The aim is to find the strain along [1-100] under uniaxial stress at which the mean nearest-neighbour distance of ZrWTe3Se (P3m1) reaches 2.7481 Å, within 0.0007 Å. This is determined by a series of rev-vdW-DF2 calculations in VASP. Within this study, a crystal can be evaluated at -2.25, -1.5, -0.75 and 0 % only.

At 0 %, the initial calculation yields 2.7537 Å. The result up to this point is too high. Given that stretching a crystal usually moves its atoms apart, the setting -0.75 % is examined next. It gives 2.7484 Å. The target of 2.7481 Å is thereby met within the tolerance, and the search stops here.